Which of 11 crystals of space group C2 has a band gap of 1.677 eV, within 0.100 eV? The band gap is calculated for one candidate at a time with r2SCAN in the unnamed plane-wave code. For each candidate, the mean nearest-neighbour distance is known from earlier calculations. The values follow.

```
candidate      mean nearest-neighbour distance (Å)
Li2Ga2SeS3                                   2.335
ZrTiSi2Ge2                                   2.638
In2CuAgTe2Se2                                2.558
Li2Al2SeS3                                   2.321
Zn2Ge2Sb3P                                   2.468
Cd2Si2AsP3                                   2.345
Cd3Cu2Sn3O8                                  1.990
LuScSi2O7                                    1.721
Li2In2SeS3                                   2.463
Rb2Ag2SiGeO6                                 1.940
Cd2SiGeAs2P2                                 2.378
```

For crystals of space group C2, the band gap mostly falls as the mean nearest-neighbour distance rises. Earlier results show this. The choice of the next candidate follows it.

Starting with In2CuAgTe2Se2 gives 0.220 eV. This is too low. A crystal with a smaller mean nearest-neighbour distance is next: Li2Ga2SeS3, with 2.335 Å. It gives 3.351 eV. Linear estimate from the last two results: mean nearest-neighbour distance of about 2.454 Å. Nearest remaining candidate: Li2In2SeS3, at 2.463 Å. Result: 2.499 eV. Above the target. The search turns to Zn2Ge2Sb3P, whose mean nearest-neighbour distance is 2.468 Å, a larger value. Its result is 0.430 eV. This search ends with no crystal found. It used four runs. The wanted mean nearest-neighbour distance is expected between 2.463 Å and 2.468 Å, based on the results and the search rule. The candidates not yet computed all fall outside that range. The best result is 2.499 eV, obtained for Li2In2SeS3.